The task is to find the biaxial strain in the (001) plane at which Ti2Nb3VN6 (Cm) has a density of 7.12 g/cm³, to within 0.01 g/cm³. The calculations use PET-OMat-S in UPET 0.3.1. Only the settings -3, -2, -1 and 0 % are available for runs.

At 0 %, the first calculation yields 6.87 g/cm³. So far the result is too low. We know that stretching a crystal usually lowers its density. This points to -1 % as the next setting, which gives 6.96 g/cm³. The linear estimate from the last two runs is about -2.8 %. We use the closest setting, -3 %, and get 7.12 g/cm³. The deviation from the target of 7.12 g/cm³ is within the tolerance, so no further runs are needed.